## Searching crystals of space group Pm-3 for a given formation energy

Which of these 10 crystals of space group Pm-3 has a formation energy of -0.0555 eV/atom, within 0.0090 eV/atom? Each candidate is calculated in turn, with PBE in SIESTA.

The mean atomic mass of each candidate is already known:

| candidate | mean atomic mass (u) |
|---|---|
| Hf6GaPb | 168.5 |
| Nb6BiSb | 111.0 |
| Ta6AuSb | 175.6 |
| Ta6GaPb | 170.3 |
| V6PtSi | 66.1 |
| Ta6AlSi | 142.6 |
| Ta6SnSb | 165.8 |
| AlW6Si | 144.8 |
| Mn6AlSi | 48.1 |
| Nb6GaGe | 87.5 |

Earlier results for crystals of space group Pm-3 show a trend. Those with a higher mean atomic mass mostly have a higher formation energy. This guides the choice.

For V6PtSi, the first candidate, the calculation gives -0.4462 eV/atom. The value falls short. The choice moves to a higher mean atomic mass: Ta6GaPb, at 170.3 u. It gives 0.1692 eV/atom. From the last two results, a straight line gives a mean atomic mass of about 132.3 u. The candidate Ta6AlSi, at 142.6 u, is nearest. It gives -0.1806 eV/atom. By a linear estimate the target lies at a mean atomic mass near 152.5 u. Among those left, AlW6Si is closest (144.8 u). Its result: -0.0580 eV/atom. This crystal matches the target -0.0555 eV/atom. The search stops after four runs.